## Screening lanthanum-doped crystals by change in volume per atom

Out of 8 lanthanum-doped crystals, we want one whose change in volume per atom comes to 0.420 %, with a tolerance of 0.100 %. The change in volume per atom is computed with PBE in Quantum ESPRESSO, one candidate after another. We start from the distance to the site's neighbours of each candidate, which earlier calculations provide. The table shows the values.

| candidate | crystal structure | defect | mean distance to neighbours (Å) |
|---|---|---|---|
| Y2O3 | Ia-3 | La-doped, cell of 40 atoms | 2.41 |
| CaIn2 | P6_3/mmc | La-doped, cell of 36 atoms | 3.56 |
| BaSnS2 | P2_1/c | La-doped, cell of 32 atoms | 2.98 |
| SrTiO3 | cubic perovskite | La-doped, cell of 40 atoms | 2.74 |
| Y3ScO6 | R3 | La-doped, cell of 30 atoms | 2.44 |
| Hf3TiO8 | I-42m | La-doped, cell of 24 atoms | 2.44 |
| Ba2SrZr3O9 | P-3m1 | La-doped, cell of 30 atoms | 2.95 |
| YB2 | P6/mmm | La-doped, cell of 24 atoms | 2.79 |

Earlier results for lanthanum-doped crystals show that those with a larger distance to the site's neighbours mostly have a smaller change in volume per atom. We use this to guide the choice. For La-doped Hf3TiO8, the first crystal we try, the result is 6.207 %. Since the result is too high, the next candidate should have a larger distance to the site's neighbours. We take La-doped CaIn2 (3.56 Å) and get 0.429 %. That matches the target within the tolerance, and the search ends with this crystal.